The question is at which strain along [1-100] under uniaxial stress the density of LuNi5 (P6/mmm) reaches 9.80 g/cm³, within 0.01 g/cm³. Calculations with MACE-MPA-0 in MACE 0.3.16 answer it. Runs are possible only at the following settings: -1, 0, +1 and +2 %.

A first run at 0 % gives 9.76 g/cm³. The current value is too low. It is known that stretching a crystal usually lowers its density. The next setting is chosen on that basis. The run uses -1 %. It gives 9.80 g/cm³. This lies within the tolerance. The search ends after two runs.